Using PBE in CP2K 2026.2, we searched for the pressure that brings the lattice parameter b of In2TeS (Ima2) to 8.16 Å, with a tolerance of 0.02 Å. The set of settings we were able to run comprises 0, 1, 2, 3 and 4 GPa and nothing else.

At 0 GPa, the first calculation returned 8.45 Å.

Since pressure usually shortens the lattice parameters, and the value found so far was too high, the search shifted to 2 GPa, where the result was 8.15 Å.

Since this is within the tolerance, the search was complete.

By interpolation between the runs, exactly 8.16 Å corresponds to a setting of about 1.93 GPa.